Aim: find the thickness of a film with (11-20) faces at which LiBC (P6_3/mmc) has an ionisation energy of 4.617 eV, within 0.030 eV. Method: PBEsol, run in GPAW. Runs are possible only at 4.1, 5.5, 6.9 and 8.2 Å.

At 4.1 Å, the first calculation gives 4.051 eV. Since the first run sat at the edge of the available settings and its value was too low, the remaining settings all lie on one side. Of these, 6.9 Å is tried next and gives 4.545 eV. Right direction, too short a step. At 8.2 Å, further on, the value is 4.621 eV. The result is within the tolerance. The search is complete after three runs.